**Finding the strain along [010] under uniaxial stress that gives Al5P4N (Imm2) a set volume per atom**

We calculate the volume per atom of Al5P4N (Imm2) with PET-OMAD-S in UPET 0.3.1 at several values of the strain along [010] under uniaxial stress until it equals 18.031 Å³ within 0.004 Å³. Only the settings -1.6, -0.8, 0, +0.8 and +1.6 % are available for runs.

The run at 0 % comes out at 17.973 Å³.

Stretching a crystal usually gives it more volume. With the value too low, the search moves to +1.6 %, which gives 18.041 Å³.

The results at 0 % and +1.6 % bracket the target, so +0.8 % is tried next: 18.032 Å³.

This lies within the tolerance. Done after three runs.